## A prescribed volume per atom for MnSi (P2_13) and the strain along [110] under uniaxial stress required to reach it

It is asked at which strain along [110] under uniaxial stress the volume per atom of MnSi (P2_13) reaches 11.693 Å³, within 0.020 Å³. The question is answered by calculations with MACE-MPA-0 in MACE. The settings open to calculation are restricted to -2.4, -1.2, 0, +1.2 and +2.4 %.

A first calculation is made at +2.4 %, giving 11.929 Å³. Because the current result is too high and stretching a crystal usually gives it more volume, the search proceeds to +1.2 %. The value found there is 11.847 Å³. A linear estimate from the last two runs places the target at about -1.1 %. The run is therefore made at -1.2 %, the nearest available setting, and yields 11.686 Å³. This is within the tolerance, and the search ends.